Among 12 films that contain silicon, one with an ionisation energy of 5.6 eV is sought. The tolerance is 0.1 eV. Calculations run one by one with GPAW and PBEsol. The crystal structures had been relaxed beforehand with LDA. Each candidate has a band gap from earlier calculations. These values are collected in the table.

\begin{tabular}{lrrr}
\hline
candidate & crystal structure & film & band gap (eV) \\
\hline
SiSe2O6(010) & P2\_1/c & 6.5 Å & 2.528 \\
Si2GeN4(010) & P2\_1/m & 4.4 Å & 0.689 \\
SiS2(110) & I-42d & 17.1 Å & 2.395 \\
Si15As2N18(0001) & – & 7 Å, As at the surface & 1.221 \\
HfSiC2(11-20) & P3m1 & 10.0 Å & 1.347 \\
SiO2(001) & P4\_32\_12 & 15.5 Å & 3.913 \\
Si2N2O(010) & Cmc2\_1 & 5.5 Å & 2.913 \\
Si2GeC(100) & Pmn2\_1 & 8.4 Å & 0.331 \\
Si3N4(0001) & – & 7 Å, N at the surface & 1.770 \\
SiSn(0001) & R-3m & 6.9 Å, H-capped & 0.735 \\
Si15P2N18(0001) & – & 7 Å, P at the surface & 1.327 \\
Si15Sb2N18(0001) & – & 7 Å, Sb at the surface & 1.513 \\
\hline
\end{tabular}

Earlier results for films that contain silicon show a trend. Those with a larger band gap mostly have a higher ionisation energy. This guides the choice of candidate.

1. The calculation for Si2GeC(100) comes first. Its ionisation energy is 4.8 eV.
2. The target is higher. Hence Si15As2N18(0001) is tried, whose band gap is larger at 1.221 eV. Its value is 5.2 eV.
3. If the last two results are joined by a straight line, the target corresponds to a band gap of roughly 2.111 eV. Among those not yet calculated, SiS2(110) (2.395 eV) is nearest, and the result is 6.4 eV.
4. The last two results, joined by a straight line, suggest a band gap of about 1.612 eV. Among those left, Si15Sb2N18(0001) (1.513 eV) is closest, and it gives 5.1 eV.
5. The linear estimate from the last two results is a band gap of roughly 1.852 eV. Si3N4(0001), with 1.770 eV, is the closest of those left, and its result is 5.6 eV.

This result meets the target of 5.6 eV. The search ends with this crystal.